This search runs through 8 crystals of space group R-3m that contain oxygen one at a time, calculating the band gap with HISS in the unnamed plane-wave code, until one gives 3.6 eV within 0.1 eV. The crystal structures were relaxed beforehand with r2SCAN.

The following table gives the mean atomic mass of each candidate, known before the search.

| candidate | mean atomic mass (u) |
|---|---|
| Mg2GaIn3O8 | 42.20 |
| GaCuO2 | 41.32 |
| Ba3Ta2O8 | 69.38 |
| Ba3Nb2O8 | 55.83 |
| ScAgO2 | 46.21 |
| Zn2GaIn3O8 | 48.07 |
| GaIn3Cd2O8 | 54.79 |
| AlAgO2 | 41.71 |

Among crystals of space group R-3m that contain oxygen, a higher mean atomic mass has mostly gone with a larger band gap in earlier results. The search uses this as a guide.

1. First, GaCuO2 is calculated. Result: 3.4 eV.
2. The value is too low. The candidate Mg2GaIn3O8 has a higher mean atomic mass, 42.20 u, and its result is 4.6 eV.
3. Too high. A crystal with a lower mean atomic mass is chosen, AlAgO2 (41.71 u), and gives 3.6 eV.

This matches 3.6 eV within the tolerance. The search ends here.